The aim is to find, among 9 crystals of two elements, one with a Debye temperature of 213.83 K, within 20.00 K. Candidates are calculated one after the other with PW91 in VASP 6.6.1.

The table lists the mean nearest-neighbour distance of every candidate, taken from earlier calculations.

| candidate | structure | mean nearest-neighbour distance (Å) |
|---|---|---|
| YCd3 | Fm-3m | 3.1130 |
| ScSe | NiAs type | 2.7542 |
| GeS | rock salt | 2.7205 |
| SiGe | wurtzite | 2.4263 |
| AlCo | CsCl type | 2.4689 |
| BAs | zinc blende | 2.0866 |
| CuI | zinc blende | 2.6316 |
| TiRu | CsCl type | 2.6687 |
| GeTe | R3m | 2.8593 |

Earlier results for crystals of two elements show that those with a larger mean nearest-neighbour distance mostly have a lower Debye temperature. This guides the choice of candidates. First, ScSe is calculated. Result: 377.78 K. The result exceeds the target. Next comes YCd3, whose mean nearest-neighbour distance is larger at 3.1130 Å. Result: 197.38 K. This crystal is the one sought, and the search stops after two runs.